**Search among crystals of four elements for a target transverse speed of sound**

The aim was to find which of 9 crystals of four elements had a transverse speed of sound of 2.958 km/s, within 0.030 km/s. The transverse speed of sound was calculated for one candidate at a time with PET-OMat-S in UPET 0.3.1.

Before the search, the volume per atom of each candidate was already known from earlier calculations:

```
candidate,volume per atom (Å³)
YScV2O8 (I-4),11.5
Al2In4As3P3 (Cm),25.8
AlGa3InSb5 (Pm),31.3
Co2Pt2SiGe3 (Pm),14.7
Sr4Ca2Li3Pt3 (P1),31.2
Ag2WSnO6 (R-3),12.5
HfMo2CN2 (P3m1),10.8
YHf3Mn3Ge6 (P6mm),17.8
HfTiV2O8 (Pm),17.7
```

For crystals of four elements, earlier results indicated that the transverse speed of sound is mostly lower where the volume per atom is larger. This was used to pick candidates.

The search started from YScV2O8, which gave 3.437 km/s.

This was too high, so a crystal with a larger volume per atom came next: YHf3Mn3Ge6, with a volume per atom of 17.8 Å³. It gave 2.518 km/s.

From the last two results, a straight line pointed to a volume per atom of about 14.8 Å³. The remaining crystal closest to this was Co2Pt2SiGe3, with 14.7 Å³. Its result was 2.547 km/s.

This was too low, so a crystal with a smaller volume per atom came next: Ag2WSnO6, with a volume per atom of 12.5 Å³. It gave 2.924 km/s.

The search ended without a match. Based on the results obtained and the rule that guided the search, the wanted crystal was expected to have a volume per atom between 11.5 Å³ and 12.5 Å³, but none of the untried candidates fell in that range. The closest result was that of Ag2WSnO6, at 2.924 km/s.